To find the biaxial strain in the (0001) plane for which the in-plane stress of Ti3Ta3Cu2Ru4 (P-3m1) is −6.761 GPa (within 0.900 GPa), I ran a series of PBE calculations in the unnamed code. Only -2.4, -1.2, +1.2 and +2.4 % can be used as settings.

Starting at −1.2 %, I obtain −4.049 GPa.
The value so far is too high. Since more stretching needs more tensile stress, I moved to −2.4 %, which gave −8.428 GPa.
Between the neighbouring settings −2.4 % and −1.2 % the result crosses the target of −6.761 GPa, but neither run falls within the tolerance. Of the two, −2.4 % is closer, at −8.428 GPa. Interpolating linearly, I estimate that the target would be reached at about −1.9 %.